Tuning the density of Si2GeSn3 (P3m1) by biaxial strain in the (10-10) plane

The aim is to find the biaxial strain in the (10-10) plane that gives Si2GeSn3 (P3m1) a density of 4.77 g/cm³, to within 0.01 g/cm³. Runs with PBE in VASP 6.6.1 settle the question. Runs are available only at the following settings: -1, -0.5, 0, +0.5 and +1 %.

The search starts at 0 %, which gives 4.70 g/cm³. The value so far is too low. Since stretching a crystal usually lowers its density, the next setting to try is -0.5 %, and it gives 4.73 g/cm³. From a straight line through the two latest results, the target should be reached at roughly -1.17 %. At -1 %, the nearest setting available, the result is 4.77 g/cm³. That is within the tolerance of the target, so the search ends after three runs in total.